Here the biaxial strain in the (001) plane is varied until the calculated mean nearest-neighbour distance of CoNi2PtSi4 (Pm) lies within 0.001 Å of 2.273 Å. All runs use PBEsol in VASP 6.6.1. Calculations are limited to a fixed set of settings, namely -2, -1, 0, +1 and +2 %.

A first calculation at 0 % yields 2.284 Å.

It is known that stretching a crystal usually moves its atoms apart. With the value so far too high, the workflow continues on the side this indicates and calculates −1 %, which yields 2.279 Å.

Drawing a straight line through the two most recent results puts the target near −2.2 %, so the next run uses the closest available setting, −2 %, and obtains 2.273 Å.

Since the result falls inside the tolerance, the search is complete after three runs.